# Zn2CdHgP2Br2 (Pmm2): setting the volume per atom by share of Br replaced by Cl

For Zn2CdHgP2Br2 (Pmm2), the volume per atom depends on share of Br replaced by Cl. Which value gives 24.280 Å³, within 0.080 Å³? PET-OMAD-S calculations in UPET decide. We may pick from 0, 25, 50, 75 and 100 %. No other setting can be run.

The search begins at 25 %, with a result of 25.390 Å³.

That is too high. One run does not show which way to go. So a second run follows at 0 %. It gives 25.839 Å³.

The change went the wrong way. So the next run is at 50 %. The result is 25.136 Å³.

Still short of the target. Going further, to 75 %, gives 24.662 Å³.

Draw a straight line through the last two results. It hits the target at about 95 %. We run the nearest setting, 100 %, and get 24.307 Å³.

The result matches 24.280 Å³ within the tolerance. We stop here.